At which biaxial strain in the (001) plane does the mean nearest-neighbour distance of BaPd2SbP (P4mm) reach 2.743 Å, within 0.002 Å? I answer this with MACE-MPA-0 calculations in MACE 0.3.16. The workflow only runs at a fixed set of settings, so I can choose among -2, -1, 0, +1 and +2 % and no other values.

At 0 %, the first calculation yields 2.722 Å. At this point the result was too low. It is known that stretching a crystal usually moves its atoms apart, so the next run used +1 % and gave 2.733 Å. From the last two runs, a linear estimate gives roughly +1.9 %. I use +2 %, as close as the settings allow, and get 2.744 Å. So the answer is +2 %, with 2.744 Å, found in three runs.